GaAs (zinc blende): setting the volume per atom by changing the strain along [110] under uniaxial stress

The target is a volume per atom of 21.94 Å³ for GaAs (zinc blende), with a tolerance of 0.03 Å³. The strain along [110] under uniaxial stress is varied, and each setting is calculated with LDA in VASP. Only the values -2.4, -1.2, 0, +1.2 and +2.4 % can be sampled in the calculations.

The starting point is +2.4 %. It gives 22.36 Å³. The value is too high at this point. We moved to +1.2 %, since stretching a crystal usually gives it more volume. The new value is 22.22 Å³.

From a straight line through the last two points, the target lies at about -1.2 %. The run at -1.2 % gives 21.94 Å³. The value is within the tolerance. No further runs are needed. The search took three runs.

The following table gives all runs above, in the sequence in which they were made.

```
strain (%)  volume per atom (Å³)
2.4                        22.36
1.2                        22.22
-1.2                       21.94
```